ScAlN2 (C2/m): adjusting biaxial strain in the (010) plane to reach a set strain normal to the plane

At what biaxial strain in the (010) plane does ScAlN2 (C2/m) have a strain normal to the plane of -0.65 %, within 0.07 %? PBEsol runs in the unnamed plane-wave code are used to find out. Runs are possible only at -1.6, -0.8, +0.8 and +1.6 %.

At +0.8 %, the first result is -0.32 %.

Current value: too high. It is known that a crystal that is stretched in a plane usually gets thinner across it. Accordingly, +1.6 % comes next and gives -0.62 %.

Here the search ends, since the result is within the tolerance.